### Searching crystals with the wurtzite structure for a target minimum direct gap

Among 9 crystals with the wurtzite structure, one with a minimum direct gap of 3.4 eV, within 0.2 eV, was searched for by calculating candidates one by one with HSE06 in the unnamed code. Structural relaxation had been carried out beforehand with PBE.

The table below lists the known mean atomic mass of each candidate.

| candidate | mean atomic mass (u) |
|---|---|
| CuI | 95.22 |
| BN | 12.41 |
| AlN | 20.49 |
| CuBr | 71.72 |
| InAs | 94.87 |
| SiSn | 73.40 |
| ZnS | 48.72 |
| GaP | 50.35 |
| CuCl | 49.50 |

The choice of the next candidate was based on earlier results for crystals with the wurtzite structure, in which a higher mean atomic mass mostly accompanies a smaller minimum direct gap.

1. The first candidate, AlN, gives a minimum direct gap of 5.4 eV.
2. With the value above the target, we turned to ZnS, whose mean atomic mass is higher at 48.72 u, giving 3.3 eV.

Accordingly, this is the crystal being sought, found after two runs.